### Looking among phosphorus-doped crystals for one with the wanted substitution energy

The task is to pick out, from 10 phosphorus-doped crystals, a crystal whose substitution energy is 5.0 eV within 0.2 eV. Each candidate is calculated in turn with LDA, using Quantum ESPRESSO 7.5. Here is the change in volume per atom of each candidate, as known from earlier calculations:

| candidate | crystal structure | defect | change in volume (%) |
|---|---|---|---|
| ZrHfCN | R3m | P-doped, cell of 28 atoms | 2.99 |
| ZrVC2 | P4/mmm | P-doped, cell of 32 atoms | 2.96 |
| SrO | rock salt | P-doped, cell of 32 atoms | 4.33 |
| ZnS | P6_3mc | P-doped, cell of 32 atoms | −0.09 |
| AlB5N6 | Cm | P-doped, cell of 48 atoms | 3.42 |
| Ti2Nb2CN3 | I4/mmm | P-doped, cell of 32 atoms | 3.27 |
| SrNbO3 | P4/mbm | P-doped, cell of 30 atoms | 4.62 |
| WO3 | P4/nmm | P-doped, −0.8% biaxial strain in the (001) plane, cell of 32 atoms | 6.63 |
| Ti2SeS | Pmm2 | P-doped, +1.2% biaxial strain in the (010) plane, cell of 32 atoms | 0.23 |
| Na4Br2O | I4/mmm | P-doped, cell of 35 atoms | 8.03 |

In earlier results for phosphorus-doped crystals, the ones with a larger change in volume per atom were mostly also the ones with a higher substitution energy, and that guided the order of the search.

Starting with P-doped Ti2Nb2CN3, the result was 3.6 eV. The result lies below the target. The next candidate was P-doped SrNbO3, with a larger change in volume per atom of 4.62 %, and it gave 6.1 eV. The linear estimate from the last two results is a change in volume per atom of about 4.03 %. The remaining candidate nearest to that is P-doped SrO, at 4.33 %, and it gave 7.1 eV. Against the rule of thumb, P-doped SrO took the result further from the target. So the change in volume per atom is only part of the picture, and the search continues. Since the result is above the target, I moved to a smaller change in volume per atom and took P-doped AlB5N6 (3.42 %), which gave 4.9 eV. Since that is close enough to 5.0 eV, this crystal is the one the search was meant to find, and the search ends after four runs.